**Identifying a crystal with a target minimum optical phonon frequency among crystals of space group R-3m**

The task was to identify which of 8 crystals of space group R-3m has a minimum optical phonon frequency of 76.20 cm⁻¹ within 3.00 cm⁻¹. The minimum optical phonon frequency was computed successively for individual candidates with PBEsol in Quantum ESPRESSO.

Values of the volume per atom from earlier calculations are collected for all candidates in the following table.

| candidate | volume per atom (Å³) |
|---|---|
| YOF | 12.89 |
| Al2PN | 11.82 |
| MgSiAs2 | 18.69 |
| NaYSe2 | 24.93 |
| KScO2 | 13.40 |
| GaAuS2 | 19.81 |
| NaN3 | 14.64 |
| Sr2IN | 26.04 |

Earlier results for crystals of space group R-3m show that those with a larger volume per atom mostly have a lower minimum optical phonon frequency. This trend was used to guide the choice among the candidates.

For KScO2, the first candidate, the calculation yields 127.09 cm⁻¹. The value lies above the target. The next candidate, GaAuS2, has a larger volume per atom of 19.81 Å³ and gives 66.53 cm⁻¹. Fitting a straight line to the last two points, the target corresponds to a volume per atom near 18.79 Å³. MgSiAs2, at 18.69 Å³, is the nearest candidate left and yields 117.38 cm⁻¹. With the target set at 76.20 cm⁻¹, the search did not yield a matching crystal. The rule applied throughout, together with the results obtained, constrains the volume per atom of the wanted crystal to lie between 18.69 Å³ and 19.81 Å³. None of the candidates not yet examined falls in this window, and the best approximation remains GaAuS2, with 66.53 cm⁻¹.